## Search over pressure for a chosen density of Ga3In4Sb4As3 (Cm)

I want the pressure that brings the density of Ga3In4Sb4As3 (Cm) to 5.80 g/cm³, within 0.02 g/cm³, and I find it through PET-OMat-S calculations in UPET. The available settings are 0, 1.5, 3 and 4.5 GPa. I cannot run the calculation at any other value.

Starting at 0 GPa, I get 5.34 g/cm³. The value so far is too low. Since pressure raises the density, I moved to 3 GPa, which gave 5.67 g/cm³. The straight line through the last two results crosses the target at about 4.2 GPa. At the nearest setting, 4.5 GPa, I get 5.81 g/cm³. That is within the tolerance, so the search stops here.

The following table gives the complete sequence of runs, in the order I ran them.

| pressure (GPa) | density (g/cm³) |
|---|---|
| 0 | 5.34 |
| 3 | 5.67 |
| 4.5 | 5.81 |